This section looks for the biaxial strain in the (0001) plane at which the density of MgZnO2 (R-3m) is 5.494 g/cm³, within 0.007 g/cm³. All runs use LDA in VASP. Calculations can be carried out only at the following settings: -1.5, -1, -0.5 and 0 %.

At 0 %, the first run gives 5.480 g/cm³.

Physically, stretching a crystal usually lowers its density. The value so far being too low, the next run uses −0.5 % and produces 5.517 g/cm³. No setting meets the tolerance. The target of 5.494 g/cm³ lies between the results for −0.5 % and 0 %, which are neighbouring settings, but neither result is close enough. The closest is 0 %, with 5.480 g/cm³. A straight line between the two results reaches the target at about −0.19 %.